We look for the pressure that brings the c-axis Drude plasma energy of AuSn (NiAs type) to 6.97 eV within 0.01 eV, calculating with PBEsol in VASP 6.6.1. Calculations are available only at the following settings: 0, 1, 2 and 4 GPa.

At 0 GPa, the starting point, the calculation gives 6.91 eV. The starting setting was the most extreme one available, and the value it produced was too low. It follows that the answer must lie among the settings on one side only. The next step therefore takes 1 GPa, with the result 6.94 eV. From the last two results a linear estimate of 2.0 GPa follows. The nearest available setting to this is 2 GPa, which gives 6.97 eV. This value satisfies the tolerance, so the protocol stops at this point.

For reference, every run from the steps above is collected here in the order it was made.

```json
[
  {"pressure (GPa)": 0, "c-axis Drude plasma energy (eV)": 6.91},
  {"pressure (GPa)": 1, "c-axis Drude plasma energy (eV)": 6.94},
  {"pressure (GPa)": 2, "c-axis Drude plasma energy (eV)": 6.97}
]
```